The task is to find, among 14 crystals of space group P4/mmm, a crystal with a maximum zone-centre phonon frequency without LO shift of 361.00 cm⁻¹ to within 20.00 cm⁻¹. Each candidate is calculated in turn with MACE-MPA-0 in MACE. Values of the mean nearest-neighbour distance from earlier calculations are available for all candidates and appear in the table that follows.

| candidate | mean nearest-neighbour distance (Å) |
|---|---|
| KNb2AlO6 | 2.1915 |
| Co2RhMo | 2.6165 |
| Ba2LaNbCu2O8 | 2.1724 |
| KGdCo2O6 | 2.0488 |
| NbAu | 2.8380 |
| SrCaZr2O6 | 2.2571 |
| Sr2AlBiO6 | 2.1223 |
| SrTiAl2O6 | 1.9784 |
| Sr2TaBiO6 | 2.2403 |
| MgSnS2 | 2.7869 |
| AlCo6Cu | 2.4971 |
| TiNbAsC | 2.3921 |
| Al6RhIr5 | 2.6022 |
| Al2CuAg | 2.6575 |

For crystals of space group P4/mmm, earlier results indicate that the maximum zone-centre phonon frequency without LO shift is mostly lower where the mean nearest-neighbour distance is larger, and the search made use of this.

Starting with Co2RhMo, the calculated maximum zone-centre phonon frequency without LO shift is 218.30 cm⁻¹. Since the result lies below the target, we turn to a crystal with a smaller mean nearest-neighbour distance, namely AlCo6Cu (2.4971 Å), which yields 292.24 cm⁻¹. A linear estimate from the last two results places the target near a mean nearest-neighbour distance of 2.3861 Å, so we take TiNbAsC, the closest remaining candidate at 2.3921 Å, which yields 358.92 cm⁻¹. This crystal therefore meets the target of 361.00 cm⁻¹, which completes the search after three runs.